For KMgAs (P4/nmm) I wanted the biaxial strain in the (100) plane at which the strain normal to the plane reaches -0.95 %, within 0.10 %. I searched for it with PET-OMAD-S calculations in UPET. The available settings are -3, -1.5, +1.5 and +3 %. No runs are possible between or beyond these values.

At -3 %, the first run gave 1.36 %. The value so far is too high. Since a crystal that is stretched in a plane usually gets thinner across it, I moved to -1.5 %, which gave 0.59 %. A linear estimate from the last two runs points to about +1.5 %. I used +1.5 %, the closest available setting, and it gave -0.53 %. Drawing a straight line through the last two results, I expected the target near +2.6 %. The closest setting I could use was +3 %, which gave -0.96 %. Since this lies within the tolerance, no further runs were needed. The search took four runs in total.

Here is the complete list of runs, in the sequence in which I made them:

| strain (%) | normal strain (%) |
|---|---|
| -3 | 1.36 |
| -1.5 | 0.59 |
| 1.5 | -0.53 |
| 3 | -0.96 |